**The pressure at which TiNbCl6 (Fm-3m) reaches a chosen lattice parameter a**

The task is to find the pressure at which TiNbCl6 (Fm-3m) has a lattice parameter a of 9.4235 Å, to within 0.0090 Å. The lattice parameter a is calculated with PBEsol in GPAW. Runs are possible at 0, 1, 2 and 4 GPa and at no other setting.

The first run, at 4 GPa, gives 9.3362 Å. The value so far is too low. Since pressure usually shortens the lattice parameters, the next setting to try is 1 GPa, which gives 9.4701 Å. The linear estimate from the last two runs is about 2.0 GPa. The closest setting we can use is 2 GPa, and there the result is 9.4230 Å. This is within the tolerance of the target, so the search ends here.